The task is to find the biaxial strain in the (11-20) plane that gives MoB2 (P6_3/mmc) a density of 6.94 g/cm³, to within 0.02 g/cm³. The density is calculated with PBEsol in GPAW 26.7.0. The settings open to calculation are 0, +1.5, +3 and +4.5 %.

The search starts at +3 %, where the value is 6.64 g/cm³. At this stage the value is too low. Because stretching a crystal usually lowers its density, the search moves to 0 %. The result is 6.95 g/cm³. This value is close enough to the target of 6.94 g/cm³. No further run is needed.